At which biaxial strain in the (001) plane does the maximum atomic spin moment of MnB (Cmcm) reach 1.635 μB, within 0.005 μB? We answer this with PBEsol calculations in Quantum ESPRESSO. The available runs cover 0, +1, +2 and +3 % and no other settings.

At +1 %, the first calculation yields 1.677 μB.

To find the direction after a result above the target, we run at 0 % and obtain 1.637 μB. This value falls within the tolerance, and the search concludes.